Which pressure gives CdS (zinc blende) a minimum direct gap of 2.23 eV, within 0.01 eV? Runs with HSE06 in VASP settle it. The crystal structures were relaxed beforehand with PBEsol. The search is limited to 0, 1, 2 and 4 GPa, as runs at other settings are not possible.

At 0 GPa the result is 2.19 eV.

Starting at the extreme setting left a value that is too low. Every remaining setting lies on one side. The next run uses 1 GPa and gives 2.23 eV. The result lies within the tolerance, so no further run is needed.